The question is at which share of Zr replaced by Al the lattice parameter a of ZrRu (CsCl type) reaches 3.076 Å, within 0.010 Å. Calculations with PBEsol in VASP 6.6.1 answer it. No runs can be made at settings other than 0, 33.3, 66.7 and 100 %.

The search starts at 100 %. The result is 2.976 Å. The first run used a setting at one end of the range. Its result was too low. Only settings on one side now remain. The next run uses 33.3 %. It gives 3.153 Å.

A linear estimate from the last two runs gives about 62 %. The closest setting available is 66.7 %. The run there gives 3.069 Å. The target of 3.076 Å is met within the tolerance. The search stops here.